For Ca2GeO4 (I4/mmm), the biaxial strain in the (001) plane is varied until the density equals 4.32 g/cm³ within 0.01 g/cm³. Each run is an HSE06 calculation in VASP. The accessible settings are limited to -1.5, -0.75, 0, +0.75 and +1.5 %.

The first run, at 0 %, gives 4.41 g/cm³. Value so far: too high. Known behaviour: stretching a crystal usually lowers its density. Next setting: +0.75 %, result 4.36 g/cm³. A straight line through the last two runs reaches the target at about +1.35 %. The nearest available setting is +1.5 %, which gives 4.32 g/cm³. The target of 4.32 g/cm³ is met within tolerance, and the search stops here.